# The biaxial strain in the (100) plane required for a chosen volume per atom in Zn2Hg4Te3Se3 (Pm)

In this exercise, the biaxial strain in the (100) plane is varied until the volume per atom of Zn2Hg4Te3Se3 (Pm) equals 29.150 Å³ within 0.040 Å³. The values are calculated with Stillinger-Weber using LAMMPS 22 Jul 2025. The search is restricted to the settings at which runs can be performed, namely 0, +1, +2 and +3 %.

Starting at +3 %, we obtain 29.664 Å³.

As the value found so far is too high and stretching a crystal usually gives it more volume, the search continues with +1 %. The result at this setting is 29.147 Å³. The result is within the tolerance, so the target of 29.150 Å³ is met and no further runs are needed.